Calculations with HSE06@PBE in GPAW, made for one candidate at a time, are used to identify which of 8 crystals of space group Pm has a minimum direct gap of 2.11 eV, within 0.10 eV. For the relaxation of the structures, which was done first, PBEsol was used.

The mean atomic mass is already known for every candidate and is listed below.

\begin{tabular}{lr}
\hline
candidate & mean atomic mass (u) \\
\hline
Hf3Ge3N8 & 62 \\
Al2GaInN4 & 37 \\
HfSi2GeO8 & 36 \\
AlGa5Sb6 & 92 \\
HfSi5N8 & 31 \\
Al5Ga2InAs6P2 & 56 \\
Zn6Cd2TeSeS6 & 64 \\
ZnAl2SiN4 & 25 \\
\hline
\end{tabular}

For crystals of space group Pm, earlier results indicate that the minimum direct gap is mostly smaller where the mean atomic mass is higher. This trend guides the choice.

As a starting point, ZnAl2SiN4 is calculated, giving a minimum direct gap of 3.96 eV.

This is too high, so a crystal with a higher mean atomic mass comes next: Al5Ga2InAs6P2, whose mean atomic mass is 56 u. It gives 1.93 eV.

Since the result falls short of the target, the next candidate is Al2GaInN4, with a lower mean atomic mass of 37 u. Its result is 2.86 eV.

The search ended without a match. Based on the results gathered and the rule that guided the search, the wanted crystal was expected to have a mean atomic mass between 37 u and 56 u, yet none of the untried candidates fell within that range. The closest result was that of Al5Ga2InAs6P2, at 1.93 eV.